### Searching cadmium-doped crystals for a target change in volume per atom

The goal is a change in volume per atom of 0.380 %, within 0.080 %, among 13 cadmium-doped crystals. We calculate candidates one by one with PET-MAD-S 1.6 in UPET.

Previous calculations supply the distance to the site's neighbours for all candidates. We list them here.

```
candidate  crystal structure                                                               defect  mean distance to neighbours (Å)
Mg4Ag3Au               Im-3m                                           Cd-doped, cell of 32 atoms                             2.89
AlInSbAs                Pmm2                                           Cd-doped, cell of 32 atoms                             2.71
SrAl2Si2               P-3m1                                           Cd-doped, cell of 30 atoms                             2.67
Ti3AlC                 Pm-3m                                           Cd-doped, cell of 35 atoms                             3.00
Ag3Pt             Cu3Au type                                           Cd-doped, cell of 32 atoms                             2.88
NiSi2               fluorite                                           Cd-doped, cell of 48 atoms                             2.49
ScAuSn          half-Heusler                                           Cd-doped, cell of 48 atoms                             2.86
InCuSe2                I-42d                                           Cd-doped, cell of 32 atoms                             2.63
BaAl4                 I4/mmm  Cd-doped, −1.5% biaxial strain in the (001) plane, cell of 25 atoms                             2.75
ScAlGaN3                I4mm                                           Cd-doped, cell of 30 atoms                             2.29
LaTl3             Cu3Au type                                           Cd-doped, cell of 32 atoms                             3.39
Al4CuPt3                  R3                                           Cd-doped, cell of 32 atoms                             2.75
Ag6Au7                  R-3m                                           Cd-doped, cell of 52 atoms                             3.24
```

Earlier results for cadmium-doped crystals suggest a rule of thumb. If the distance to the site's neighbours is larger, the change in volume per atom is mostly smaller, and this steers the search.

For Cd-doped Ag6Au7, the first candidate, we get 0.212 %. Since the value is too low, we try Cd-doped Ti3AlC, which has a smaller distance to the site's neighbours (3.00 Å). It gives 0.388 %. This crystal matches the target of 0.380 %, and the search ends.